## Biaxial strain in the (001) plane required for a target volume per atom in Mg2Zn5CdO8 (Cm)

The question considered is which biaxial strain in the (001) plane brings the volume per atom of Mg2Zn5CdO8 (Cm) to 12.45 Å³, with a tolerance of 0.01 Å³. It is answered by PBEsol calculations in VASP. Calculations are available only at the following settings: -1, -0.5, 0, +0.5 and +1 %.

The run at 0 %, the first of the series, gives 12.35 Å³.

As stretching a crystal usually gives it more volume, and the value obtained so far was too low, the search continued with +1 %. The result was 12.45 Å³.

With this result the target of 12.45 Å³ is met within the tolerance, and the search ends.